Finding the biaxial strain in the (001) plane at which GaInAsP (P-4m2) reaches a wanted volume per atom

For GaInAsP (P-4m2), we ask which biaxial strain in the (001) plane gives a volume per atom of 24.37 Å³, with a tolerance of 0.02 Å³, and answer it with GFN1-xTB runs in tblite. Runs can be performed at -0.75, 0, +0.75 and +1.5 %, but not at any intermediate setting.

Starting at 0 %, we obtain 24.53 Å³.

Given that stretching a crystal usually gives it more volume, we step from a result that is too high to -0.75 %. There we find 24.38 Å³. This matches the target of 24.37 Å³ within the tolerance, so the search ends.